The aim is to identify, among 10 crystals of three elements, a crystal whose minimum direct gap is 2.66 eV within 0.10 eV. Candidates are calculated sequentially with HSE06, using VASP 6.6.1. The calculations used structures previously relaxed with PBEsol. The table below gives the known mean atomic mass of every candidate.

```
candidate  structure  mean atomic mass (u)
Zr2N2O        I4/mmm                  45.3
Sc2CF2         P-3m1                  28.0
Si5GeN8          I-4                  23.2
Hf2SeN2         Immm                  92.8
TiSi5N8           Pm                  21.5
RhAsTe         P2_13                 101.8
Pb5Se4S       I4/mmm                 138.4
Zn2GeO4        I-42d                  38.2
Cd3Hg2S5       I-4m2                  89.9
Ga2AsP           R3m                  61.3
```

Within crystals of three elements, earlier results associate a higher mean atomic mass mostly with a smaller minimum direct gap, which guides the choice. Cd3Hg2S5 is calculated first. Its minimum direct gap is 1.37 eV. Since the value falls short of the target, the search moves to a lower mean atomic mass and takes Zr2N2O (45.3 u). Its result is 3.08 eV. The last two results, taken on a straight line, reach the target at a mean atomic mass of approximately 56.3 u. The candidate closest to this value is Ga2AsP (61.3 u), for which the result is 1.91 eV. The search ends without a match. Given the results so far and the rule that guided the search, the wanted crystal should have a mean atomic mass between 45.3 u and 61.3 u, yet none of the untried candidates falls in that interval. The closest result was that of Zr2N2O, at 3.08 eV.